Which of 12 films with (11-20) faces that contain bismuth has a work function of 3.852 eV, within 0.030 eV? We calculate the work function for one candidate at a time with PBE in VASP. The following table gives the mean nearest-neighbour distance of the candidates, taken from earlier calculations.

<table>
<tr><th>candidate</th><th>crystal structure</th><th>film</th><th>mean nearest-neighbour distance (Å)</th></tr>
<tr><td>Pd2BiSb(11-20)</td><td>P-6m2</td><td>8.4 Å</td><td>2.72</td></tr>
<tr><td>AlGaBiSb(11-20)</td><td>R3m</td><td>6.7 Å</td><td>2.72</td></tr>
<tr><td>LuScBiSb(11-20)</td><td>–</td><td>9 Å, Bi at the surface</td><td>2.93</td></tr>
<tr><td>TlBiSe2(11-20)</td><td>R-3m</td><td>6.5 Å</td><td>2.99</td></tr>
<tr><td>AlGaBiAs(11-20)</td><td>R3m</td><td>6.5 Å</td><td>2.56</td></tr>
<tr><td>Zr2Rh2BiSb(11-20)</td><td>R3m</td><td>6.8 Å</td><td>2.69</td></tr>
<tr><td>InBBiAs(11-20)</td><td>R3m</td><td>6.2 Å</td><td>2.28</td></tr>
<tr><td>BiSb(11-20)</td><td>–</td><td>9 Å, Bi at the surface</td><td>2.97</td></tr>
<tr><td>Y2Pt2BiSb(11-20)</td><td>R3m</td><td>9.4 Å</td><td>2.79</td></tr>
<tr><td>AgBiS2(11-20)</td><td>R-3m</td><td>6.1 Å</td><td>2.69</td></tr>
<tr><td>Al2BiAs(11-20)</td><td>R3m</td><td>6.4 Å</td><td>2.55</td></tr>
<tr><td>TlBi2(11-20)</td><td>P6/mmm</td><td>14.4 Å</td><td>3.28</td></tr>
</table>

Among films with (11-20) faces that contain bismuth, a larger mean nearest-neighbour distance has mostly gone with a smaller work function in earlier results. The search uses this to choose candidates. The search begins with AgBiS2(11-20), which gives 4.516 eV. The result exceeds the target. We pick a crystal with a larger mean nearest-neighbour distance, TlBi2(11-20) at 3.28 Å, and obtain 3.861 eV. The search ends with this crystal, which meets the target after two runs.